Finding a crystal with a wanted band gap among crystals that contain oxygen

This search goes through 12 crystals that contain oxygen looking for a band gap of 7.599 eV within 0.200 eV. The band gap of each candidate comes from a separate HSE06@PBE calculation in GPAW 26.7.0. The structures used here were relaxed beforehand with r2SCAN. To guide the choice, here is the known mean atomic mass of each candidate.

```
candidate      structure  mean atomic mass (u)
Sn2O3             P2_1/c                    57
Ca2SiO4           P6_3mc                    25
MgCdW2O8              P2                    53
K2CO3               C2/c                    23
Ge3SnO7               C2                    41
BNO4              P3_121                    15
Zr3Si4SnS2O14         Pm                    33
SrCaZr2O6           Imm2                    41
ZrHf2SnO8          I-42m                    58
SrZrO3              Pnma                    45
Hf2N2O              C2/c                    80
Zr2HfSiO8           Immm                    43
```

For crystals that contain oxygen, earlier calculations suggest that as mean atomic mass rises, band gap tends to fall. The choice of the next candidate follows this trend.

Our first calculation is for BNO4, with a result of 7.936 eV. We need to come down, so we try Ca2SiO4, whose mean atomic mass of 25 u is higher. The calculation gives 4.897 eV. A linear estimate from the last two results points to a mean atomic mass of roughly 16 u. We take K2CO3, at 23 u the nearest one left, and obtain 5.874 eV. This is where the search stops. Judging by the results and the guiding rule, a matching crystal would have a mean atomic mass somewhere between 15 u and 23 u. Among the candidates not yet tried, none lies there. The closest result so far is 7.936 eV, for BNO4.